Search over biaxial strain in the (10-10) plane for a given density of Zn5Se2S3 (R3m)

For Zn5Se2S3 (R3m), we look for the biaxial strain in the (10-10) plane at which the density equals 4.635 g/cm³ within a tolerance of 0.010 g/cm³. The answer is found by running Stillinger-Weber calculations in LAMMPS 22 Jul 2025 at several settings. The settings available for runs are -1.5, 0, +1.5 and +3 %, and each run uses exactly one of them.

The initial run is made at 0 % and gives 4.590 g/cm³. The value so far was too low, and since stretching a crystal usually lowers its density, the search moved to -1.5 %, which gave 4.660 g/cm³. No setting met the tolerance. -1.5 % and 0 % are neighbouring settings whose results lie on either side of the target of 4.635 g/cm³, but neither comes close enough. The closer of the two is -1.5 %, with 4.660 g/cm³, and a straight line between the two results reaches the target at about -1.0 %.